**Search for the biaxial strain in the (0001) plane that gives MgI2 (R-3m) the wanted mean nearest-neighbour distance**

Using GPAW 26.7.0 with PBE+D3(BJ), a series of runs for MgI2 (R-3m) was made to locate the biaxial strain in the (0001) plane that gives a mean nearest-neighbour distance of 2.8946 Å to within 0.0010 Å. Runs are restricted to -2.4, -1.6, -0.8 and 0 %.

At 0 %, the initial value is 2.9122 Å. Given that stretching a crystal usually moves its atoms apart, and that the value so far is too high, the next setting is −0.8 %. It gives 2.9034 Å. Joining the last two runs by a straight line gives an estimate of about −1.60 %, and the closest setting that can be used, −1.6 %, gives 2.8947 Å. This lies within the tolerance, so the search ends here.